The question is which of 14 point defects in crystals that contain indium reaches a substitution energy of 0.65 eV, with a tolerance of 0.10 eV. PBE calculations in the unnamed plane-wave code test one candidate at a time. From earlier calculations, the change in volume per atom of every candidate is already known.

```
candidate    crystal structure                                                             defect  change in volume (%)
In2AsN                     R3m  C-doped, −2% biaxial strain in the (0001) plane, cell of 28 atoms                   0.5
TiNbInC                  P-6m2                                         Cl-doped, cell of 32 atoms                   2.3
Al2In6AsN7                  Cm                                         Mg-doped, cell of 32 atoms                  -1.4
In6AsP5                   C222                                         Mg-doped, cell of 24 atoms                  -0.6
In2PO5                     P-1                                          F-doped, cell of 32 atoms                   6.0
In2Au             antifluorite                                         Ag-doped, cell of 24 atoms                   0.2
InCuSe2                  I-42d                                         Cd-doped, cell of 32 atoms                  -0.3
AlGaIn2P4                 P3m1                                         Si-doped, cell of 32 atoms                  -0.3
InCuO2                    R-3m                                         Pb-doped, cell of 28 atoms                   3.3
Y2ScInN4                 I-4m2                                         Si-doped, cell of 32 atoms                   4.8
Al2Ga2InSb5                R3m                                         Sn-doped, cell of 40 atoms                  -0.1
Ga4In2Sb5P                  Pm                                         Cd-doped, cell of 24 atoms                  -0.7
MnIn2FeO6                P-6m2                                         Sn-doped, cell of 30 atoms                   0.2
ScAl2In3N6                P31m                                         Hg-doped, cell of 36 atoms                   0.4
```

For point defects in crystals that contain indium, earlier results show that the substitution energy is mostly higher when the change in volume per atom is larger, so the next candidate is chosen with that in mind. The search starts with Si-doped Y2ScInN4, which gives 5.05 eV. That lies above the target. Choosing a smaller change in volume per atom leads to Mg-doped Al2In6AsN7, at -1.4 %, which gives -1.52 eV. By a straight line through the last two results, the target lies at a change in volume per atom of roughly 0.6 %. Next is C-doped In2AsN (0.5 %), with a result of 1.18 eV. Since the value is too high, Cd-doped InCuSe2 follows, with its smaller change in volume per atom of -0.3 %. The result is 0.19 eV. Too low, so the search moves to a larger change in volume per atom. Hg-doped ScAl2In3N6, at 0.4 %, gives 3.32 eV. That is too high, so a crystal with a smaller change in volume per atom comes next: Sn-doped Al2Ga2InSb5, with -0.1 %. It gives 0.73 eV. Its result matches the target of 0.65 eV within the tolerance, and the search stops after six runs.